## Mean nearest-neighbour distance of GaIn2As3 (Imm2) as a function of share of In replaced by Al

Problem: at which share of In replaced by Al does the mean nearest-neighbour distance of GaIn2As3 (Imm2) reach 2.5637 Å, within 0.0040 Å? Calculations with PBE in CP2K 2026.2 answer this. Only the following settings are available for calculation: 0, 25, 50, 75 and 100 %.

At 50 %, the first run yields 2.5159 Å. The value lies below the target. With only one run, the direction is unknown, so 75 % is tried next. It yields 2.4979 Å. The last step went the wrong way, so the next run is at 25 %, on the other side. It gives 2.5401 Å. Not yet far enough. Continuing to 0 % yields 2.5652 Å. The result lies within the tolerance, and the search stops here, after four runs. Interpolation between the runs gives about 1.5 % for exactly 2.5637 Å.